The task is to find the biaxial strain in the (0001) plane that brings the density of GeSb2Te4 (R3m) to 6.468 g/cm³, within 0.020 g/cm³. Calculations with rev-vdW-DF2 in VASP answer it. We restrict the search to -3, -1.5, 0, +1.5 and +3 %, since the setup allows runs at these settings only.

The first run, at +1.5 %, gives 6.206 g/cm³.
The current value is too low, and stretching a crystal usually lowers its density. The next run therefore uses -1.5 % and returns 6.373 g/cm³.
By a linear estimate, the target lies at about -3.2 %. The run at -3 %, the nearest available setting, gives 6.462 g/cm³.
This falls within the tolerance, which completes the search in three runs.